For AlInSe3 (R-3c), the pressure is varied until the volume per atom equals 21.58 Å³ within 0.10 Å³. Each run is a PBE calculation in VASP. Calculations can be carried out for 0, 2, 4, 6 and 8 GPa only, and at no other setting.

The first run, at 2 GPa, gives 22.80 Å³. Value so far: too high. Known behaviour: pressure lowers the volume per atom. Next setting: 6 GPa, result 21.57 Å³. The result meets the target of 21.58 Å³ within tolerance. The search ends after two runs. By interpolation between the runs, exactly 21.58 Å³ corresponds to about 5.97 GPa.